**Matching a target volume per atom within a set of crystals that contain lead**

In this protocol the volume per atom of 13 crystals that contain lead is calculated one crystal after the other with rVV10 in VASP 6.6.1 until one of them reaches 15.2 Å³ within 1.0 Å³.

Already available for every candidate is the mean atomic mass, listed in the following table.

| candidate | structure | mean atomic mass (u) |
|---|---|---|
| HfPtPbO4 | I4mm | 92 |
| GePbO2 | P4/nmm | 78 |
| SnPb3Se4 | C2/m | 132 |
| PbO | Pmn2_1 | 112 |
| ZnPb2Br6 | I4/mmm | 107 |
| PbTiO3 | cubic perovskite | 61 |
| ZrHfPb2O6 | P4mm | 78 |
| GePbSe2 | R3m | 109 |
| GeSnPb6Se8 | Cm | 129 |
| ZnPbSe2 | P3m1 | 108 |
| SrPbPCl | Pmm2 | 90 |
| YPbAsI2 | P-6m2 | 125 |
| Sc2PbTe4 | R-3m | 115 |

The choice of candidate follows a trend seen in earlier results for crystals that contain lead: where the mean atomic mass is higher, the volume per atom is mostly larger as well. The first candidate is ZnPb2Br6, for which the volume per atom comes out as 29.3 Å³. To bring the value down toward the target, a crystal with a lower mean atomic mass is chosen next: ZrHfPb2O6, at 78 u, which gives 14.8 Å³. With this value inside the tolerance, the crystal sought has been found, and the search ends after two runs.